Finding the biaxial strain in the (0001) plane that gives Ge (P6_3/mmc) a chosen density

Which biaxial strain in the (0001) plane yields a density of 5.246 g/cm³ (within 0.010 g/cm³) for Ge (P6_3/mmc)? We answer with Tersoff calculations in LAMMPS. The set of possible settings consists of 0, +1, +2 and +3 % and nothing in between.

A first run at 0 % returns 5.330 g/cm³.

We know that stretching a crystal usually lowers its density. With the current value too high, this points to +1 %, which yields 5.245 g/cm³.

We accept this result, since it falls within the tolerance around the target 5.246 g/cm³. The search ends after two runs.